**Setting the density of Fe3CoNi5Pt3 (Pmm2) by means of the biaxial strain in the (001) plane**

The question here is at which biaxial strain in the (001) plane the density of Fe3CoNi5Pt3 (Pmm2) reaches 12.13 g/cm³, within 0.02 g/cm³. I answered it with PET-OMat-S calculations in UPET 0.3.1. Only a fixed set of settings could be run, namely 0, +1, +2 and +3 %.

A first run at 0 % resulted in 12.35 g/cm³. The last result was too high, and because stretching a crystal usually lowers its density, the following run used +2 %. It returned 12.13 g/cm³. Since this value lies within the tolerance, no further runs were needed, and the search took two runs in total.